Finding the share of Zn replaced by Cu that gives Zn4SiSn3P8 (C2) a target formation energy

For Zn4SiSn3P8 (C2), the share of Zn replaced by Cu is varied until the formation energy comes to -0.23 eV/atom within 0.01 eV/atom. Runs use VASP with r2SCAN. Runs are possible only at 0, 25, 50, 75 and 100 %.

At 100 %, the first calculation gives -0.07 eV/atom. Result of the first run, at the edge of the range: too high. The search therefore moves to the only side left and runs 50 %, obtaining -0.16 eV/atom. The last two runs give a linear estimate of about 11 %, so the next run is at 0 %, the nearest available setting. It gives -0.29 eV/atom. From a straight line through the last two results, the target lies near 23 %. At 25 %, the closest available setting, the result is -0.23 eV/atom. The result lies within the tolerance of the target, and the search stops after four runs.